Matching a target effective electron mass within crystals that contain yttrium

Question: which of 12 crystals that contain yttrium has an effective electron mass of 0.187 mₑ, within 0.040 mₑ? The effective electron mass is calculated with LAK in VASP 6.6.1, one candidate at a time. Structures come from an earlier relaxation with PBE. Earlier calculations give the band gap of each candidate:

```
candidate  structure  band gap (eV)
Y2TaNbO8          C2           4.19
YSc2InN4       I-4m2           1.40
LaY2ScO6        P3m1           4.07
YSc2Al3N6       C2/m           1.54
La3YO6          P3m1           4.42
YScN2       I4_1/amd           0.68
LiYTeSe         P3m1           1.54
YInN2       I4_1/amd           1.82
La4Y2O9         C2/m           4.38
YScAlN3         P3m1           0.99
Y2Sc3N5       I4/mmm           0.62
YAlGa2N4        P2/m           1.68
```

Earlier results for crystals that contain yttrium show that a larger band gap mostly goes with a larger effective electron mass, which guides the choice.

Starting with La3YO6, the calculated effective electron mass is 1.221 mₑ. To come down, the next choice is YInN2, whose band gap of 1.82 eV is smaller. It gives 0.210 mₑ. With 0.210 mₑ, YInN2 meets the target of 0.187 mₑ after two runs.